# Locating the biaxial strain in its plane at which Ge2CO2 (single layer) reaches a target electron affinity

The target is an electron affinity of 6.03 eV for Ge2CO2 (single layer), with a tolerance of 0.01 eV. We vary the biaxial strain in its plane and calculate each setting with PBE+D3 in CP2K 2026.2. Only the settings -3, -1.5, 0, +1.5 and +3 % can be computed, and the search is restricted to these values.

The search begins at +1.5 %, with a result of 6.21 eV. Too high so far. We need a second point to see the trend, and a run at 0 % gives 6.14 eV. A straight line through the last two runs reaches the target at about -2.4 %. The nearest available setting is -3 %, which gives 6.03 eV. That is close enough to the target of 6.03 eV, and the search stops after three runs.